This search concerned the strain along [001] under uniaxial stress needed for NbH2 (fluorite) to reach a basal-plane product of resistivity and mean free path of 8.6 ×10⁻¹⁶ Ω m², within 0.1 ×10⁻¹⁶ Ω m². The basal-plane product of resistivity and mean free path was calculated with PBEsol, using the unnamed plane-wave code. Runs were possible at -2.4, -1.2, +1.2 and +2.4 % and at no intermediate or further settings.

At -2.4 %, the first run gave 7.6 ×10⁻¹⁶ Ω m².
Since the first run was at the limit of the range and gave too low a value, every remaining candidate lay on one side of it. The following run used -1.2 % and returned 7.8 ×10⁻¹⁶ Ω m².
Drawing a straight line through the last two results placed the target near +3.6 %. The closest setting available was +2.4 %, and it gave 8.6 ×10⁻¹⁶ Ω m².
That value was close enough to 8.6 ×10⁻¹⁶ Ω m², and no further runs were made. In total the search took three runs.